This page follows a search among 14 crystals that contain aluminium for a Young's modulus of 59.6 GPa, within 6.0 GPa. Each candidate gets its own SevenNet-l3i5 calculation in SevenNet.

Previous calculations supply the formation energy for all candidates. We list them here.

| candidate | formation energy (eV/atom) |
|---|---|
| V6AlP (Pm-3) | −0.39 |
| ScAlGaN3 (Imm2) | −1.03 |
| Ti2Al9NiPt3 (R3) | −0.65 |
| Na6ZnAlSn (C2/m) | −0.05 |
| AlCuAgPt (Pmmm) | −0.40 |
| ZrAlWC (P3m1) | −0.33 |
| AlGaBi2 (P3m1) | 0.05 |
| Al8Cu2PtRu (C2) | −0.47 |
| Al3BiAs2O12 (C2) | −1.81 |
| LaAlGe (I4_1md) | −0.73 |
| Al2CoNi (Cm) | −0.60 |
| NbAlO4 (I-4m2) | −2.66 |
| Hf4AlN3 (P6_3/mmc) | −1.46 |
| Al2Cu3Ru3 (R-3m) | −0.12 |

Among crystals that contain aluminium, a higher formation energy mostly goes with a lower Young's modulus, according to earlier results. This guides which candidate we try.

For NbAlO4, the first candidate, we get 155.6 GPa.

The result is too high. Next comes Hf4AlN3, whose formation energy is higher at −1.46 eV/atom, and it yields 185.4 GPa.

Hf4AlN3 moves the result away from the target, which shows the limits of the formation energy as a guide. We need a lower result, so we take Na6ZnAlSn, with a higher formation energy of −0.05 eV/atom. The calculation gives 9.9 GPa.

A straight line through the last two results puts the target at a formation energy of about −0.45 eV/atom. Of the crystals left, Al8Cu2PtRu comes nearest, with −0.47 eV/atom. It gives 58.8 GPa.

This crystal meets the target of 59.6 GPa, so the search ends after four runs.